**Biaxial strain in the (001) plane and the density of TaNbO5 (P2_1/m)**

Problem: determine the biaxial strain in the (001) plane that gives TaNbO5 (P2_1/m) a density of 5.72 g/cm³ ± 0.02 g/cm³. Method: PBE, as run in SIESTA. The setting can take only the values -1.5, 0, +1.5 and +3 %, and each run uses one of these.

The search starts at 0 %. The result there is 5.95 g/cm³.
So far the value is too high. It is known that stretching a crystal usually lowers its density. The search therefore moves to +1.5 %, with the result 5.84 g/cm³.
From a linear estimate based on the last two runs, the target should be reached at roughly +3.1 %. The nearest available setting is +3 %, so the next run is made there. It gives 5.72 g/cm³.
The target is reached within the tolerance after three runs, and the search ends here.

For reference, the runs described so far are listed below in chronological order.

```
strain (%),density (g/cm³)
0,5.95
1.5,5.84
3,5.72
```